Which strain along [111] under uniaxial stress gives SiC (zinc blende) the wanted volume per atom

This search looks for the strain along [111] under uniaxial stress at which the volume per atom of SiC (zinc blende) comes to 10.13 Å³, within 0.03 Å³, using r2SCAN in GPAW. For this question, the workflow performs runs at -3, -1.5, 0, +1.5 and +3 % and at no intermediate setting.

The first run, at 0 %, gives 10.40 Å³.

Because stretching a crystal usually gives it more volume, a result that is too high points to −3 % as the next setting. That run gives 10.14 Å³.

The target of 10.13 Å³ is met within the tolerance, so no further run is needed.